Searching among point defects in crystals that contain copper for a given change in volume per atom

Among 15 point defects in crystals that contain copper, we look for one with a change in volume per atom of −2.495 %, within 0.200 %. The change in volume per atom is calculated with PBEsol in GPAW for one candidate after another. Earlier calculations have already provided the distance to the site's neighbours for all candidates. They are collected in the following table.

```
candidate   crystal structure                                         defect  mean distance to neighbours (Å)
Al4CoCu2Ir               P4mm                                         25% Ge                             2.67
Al2CuPt                P4/mmm                                         25% Ir                             2.69
Cu3Pd                    R-3m  25% Zn, −1% biaxial strain in the (111) plane                             2.56
Co3Cu3Pt2               P-4m2                                         25% Ag                             2.58
CuS2                     Pa-3                                       6.25% Se                             2.18
LiIn2CuSe4                I-4                                         25% Ti                             2.46
Al5CuAg4                P-6m2                                         25% Cd                             3.01
Cu3Ge                   P-6m2                     As-doped, cell of 36 atoms                             2.67
InCuSe2                 I-42d                                       12.5% Cd                             2.62
CdCu2SiSe4                I-4                     Tl-doped, cell of 32 atoms                             2.79
Al4Cu                  I4/mmm                     Ge-doped, cell of 25 atoms                             2.87
CuInS2                  I-42d                                         25% Si                             2.21
Ca2CuGe                  Amm2                                       16.7% Cd                             2.71
MnCuAs                 P4/nmm                     Co-doped, cell of 24 atoms                             2.47
NaLiCu2Se2               P4mm                                       12.5% Br                             3.15
```

To choose the next candidate, we use a trend seen in earlier results for point defects in crystals that contain copper: where the distance to the site's neighbours is larger, the change in volume per atom is mostly larger as well.

The search opens with As-doped Cu3Ge. Its change in volume per atom is 0.427 %. The value lies above the target. Moving to a smaller distance to the site's neighbours, we calculate Co-doped MnCuAs, whose distance to the site's neighbours is 2.47 Å, and get −1.113 %. By a straight-line estimate, we want a distance to the site's neighbours of about 2.29 Å. The remaining candidate closest to this is CuInS2 with 25% Si, at 2.21 Å, and it gives −2.553 %. This is the crystal we were looking for, and the search ends here after three runs.